### Finding the biaxial strain in the (001) plane at which CoNi (P4/mmm) reaches the wanted volume per atom

We want to know at which biaxial strain in the (001) plane the volume per atom of CoNi (P4/mmm) comes to 10.36 Å³, give or take 0.01 Å³. The calculations were done with PBEsol in VASP. Keep in mind that we can run it at -0.75, 0, +0.75 and +1.5 %, and at no other setting.

At +1.5 %, the first calculation gave 10.49 Å³.

The value so far is too high. Since stretching a crystal usually gives it more volume, the next setting belongs on the side that corrects this, so I tried 0 %, which gives 10.36 Å³.

That meets the target within the tolerance, so there was no need to go further. In all, the search used two runs.